Search over pressure for a chosen mean nearest-neighbour distance of ZnNiSn2 (P-3m1)

Goal: a mean nearest-neighbour distance of 2.536 Å for ZnNiSn2 (P-3m1), within 0.004 Å, by adjusting the pressure. All runs use PET-OMat-S in UPET. Calculations can be run at 0, 2.5, 5 and 7.5 GPa, but not at values in between or beyond these.

At 0 GPa, the first calculation yields 2.587 Å. At this point the result was too high. It is known that pressure usually brings the atoms closer together, so the next run used 2.5 GPa and gave 2.564 Å. A linear estimate from the last two runs puts the target near 5.5 GPa, so I run at 5 GPa, the closest setting available. It gives 2.544 Å. The direction was right, but the step fell short, so the next run is at 7.5 GPa. It yields 2.526 Å. This search found no setting within the tolerance. The target, 2.536 Å, lies between the results of the neighbours 5 GPa and 7.5 GPa. I keep 5 GPa as the closest, with 2.544 Å, and a linear estimate between the two gives about 6.1 GPa.